Searching crystals that contain chromium for a target density

The question here is which of 12 crystals that contain chromium has a density of 5.0 g/cm³, within 0.1 g/cm³. The density is calculated with CHGNet 0.3.0 in the chgnet package, one candidate at a time.

For all candidates the mean atomic mass is already known. It is listed here.

| candidate | structure | mean atomic mass (u) |
|---|---|---|
| Mg2CrSO8 | Amm2 | 21.7 |
| Nb3CrN4 | Imm2 | 48.3 |
| CrSi2 | P6_222 | 36.1 |
| CrMoSi2 | P2_1 | 51.0 |
| KLaCrO4 | Cmmm | 42.0 |
| TiCrO4 | Pmn2_1 | 27.3 |
| TiCrCN | Cm | 31.5 |
| LiCrS2 | P-3m1 | 30.8 |
| Cr2AlC | P6_3/mmc | 35.7 |
| CrSe | NiAs type | 65.5 |
| CrN | WC type | 33.0 |
| NbCrS2O10 | P4 | 26.4 |

For crystals that contain chromium, earlier results suggest that a higher mean atomic mass usually comes with a higher density, and the search follows this. For the first candidate, TiCrO4, the density comes out as 4.0 g/cm³. Since the value falls short of the target, CrSi2 was taken next because of its higher mean atomic mass of 36.1 u. The result is 5.0 g/cm³. That matches the target of 5.0 g/cm³, so this crystal is the one sought.